Using PBE in Quantum ESPRESSO, we look for the strain along [11-20] under uniaxial stress at which the volume per atom of Li2MgPbP2O8 (P-3) comes to 11.136 Å³, with a tolerance of 0.008 Å³. The calculations are possible at -1.6, -0.8, 0, +0.8 and +1.6 % and at no other setting.

The first run, at 0 %, gives 11.178 Å³. So far the result is too high. We know that stretching a crystal usually gives it more volume. This points to -1.6 %, which yields 11.104 Å³. A linear estimate from the last two points puts the target at about -0.91 %. The closest setting available is -0.8 %, and it yields 11.141 Å³. Since the value is within the tolerance, the search ends.